# Which of the crystals that contain silver has the required effective electron mass

Target: an effective electron mass of 0.405 mₑ, within 0.010 mₑ. Candidates: 8 crystals that contain silver. Method: LAK in VASP 6.6.1, one crystal per run.

Previous calculations provide the band gap for every candidate:

```
candidate             band gap (eV)
NaAgO (I4/mmm)                  1.5
Li2Al3AgTe6 (P31m)              0.9
Cs2AgSbCl6 (Fm-3m)              1.9
AgSbO3 (R-3)                    0.9
Cs2AgSbI6 (Fm-3m)               0.7
Cs2AgSbBr6 (Fm-3m)              1.4
NaAgS (I4/mmm)                  2.2
GaAgSeS (I2_12_12_1)            1.5
```

Among crystals that contain silver, a larger band gap has mostly gone with a larger effective electron mass in earlier results, and this guides which candidate to try next. We start with Cs2AgSbI6. It gives 0.207 mₑ. That is below the target, so the next candidate should have a larger band gap: Cs2AgSbCl6, whose band gap is 1.9 eV. It gives 0.381 mₑ. The last two results, joined by a straight line, indicate a band gap of about 2.1 eV. The next candidate is therefore NaAgS, whose band gap of 2.2 eV is closest, and the calculation gives 0.457 mₑ. Based on the results so far and the rule used to guide the search, the crystal we want should have a band gap between 1.9 eV and 2.2 eV. None of the remaining untried candidates falls in that range. The closest result was that of Cs2AgSbCl6, at 0.381 mₑ.